Search over 13 crystals that contain selenium for a shear modulus of 29 GPa within 3 GPa. Method: PBEsol in Quantum ESPRESSO 7.5, one candidate per run. From earlier calculations, the candidates have the following volumes per atom.

| candidate | volume per atom (Å³) |
|---|---|
| ZnBeSe2 (P-4m2) | 19.48 |
| LiAgSe (half-Heusler) | 19.26 |
| MgCdHgSe3 (P3m1) | 27.75 |
| CsLiSe (P4/nmm) | 27.87 |
| ZnHgTeSe (R3m) | 28.41 |
| AlCuHg2Se4 (I-4) | 24.76 |
| FeSeS (Pmn2_1) | 14.40 |
| MgZnSeS (R3m) | 22.38 |
| ZrSe (WC type) | 19.41 |
| Be4SeS3 (P-43m) | 14.82 |
| AuIrSe2 (R-3m) | 21.85 |
| Zn5TeSe2S2 (I-4m2) | 22.04 |
| In2Se3 (Imm2) | 28.50 |

In earlier results for crystals that contain selenium, volumes per atom and shear moduli mostly move in opposite directions, a larger volume per atom going with a lower shear modulus. This guides the choice. First: AlCuHg2Se4, giving 20 GPa. The result is too low. MgZnSeS, with the smaller volume per atom of 22.38 Å³, follows and gives 22 GPa. Too low. Next is AuIrSe2, whose volume per atom is smaller (21.85 Å³). Result: 29 GPa. This crystal is therefore the answer, found after three runs.